Our goal here: a band gap of 0.755 eV for Mg2Zn2Te3Se (Pm), within 0.001 eV, by choosing the right biaxial strain in the (001) plane. All runs are done with PBEsol in GPAW. You can pick from 0, +1, +2 and +3 %, and no other settings are possible for the runs.

Starting at 0 %, we obtain 0.758 eV. The first run, at the outermost setting, gave a value that is too high. With that, the search can only move in one direction. Next comes +1 %, with a result of 0.755 eV. The result lies within the tolerance, which completes the search.